At which biaxial strain in the (111) plane does the volume per atom of Ti3AlN (Pm-3m) reach 13.462 Å³, within 0.040 Å³? I ran PET-OMAD-S calculations in UPET 0.3.1 to find out. The settings we could run are -3, -1.5, 0, +1.5 and +3 %. Nothing in between was computed.

The first calculation, at 0 %, gives 13.638 Å³. Stretching a crystal usually gives it more volume. Given that the value is too high, -1.5 % is the sensible next setting, and it gives 13.441 Å³. This one is inside the tolerance, and the search ends with two runs.